The aim is to find the biaxial strain in the (001) plane for which TiTaNbRu3 (Pmm2) has a density of 11.60 g/cm³, to within 0.01 g/cm³. Calculations with PET-OMAD-S, carried out in UPET, serve this purpose. The set of permitted settings comprises -2.25, -1.5, -0.75 and 0 % and nothing beyond these.

At 0 %, the first run produces a value of 11.52 g/cm³. The result so far is too low. The relation that stretching a crystal usually lowers its density determines the side on which the search continues, and the calculation at -0.75 % yields 11.54 g/cm³. The last step went in the right direction but not far enough. The next run is therefore made at -1.5 %, further along, and gives 11.59 g/cm³. The value falls within the accepted tolerance, which brings the search to an end after three runs.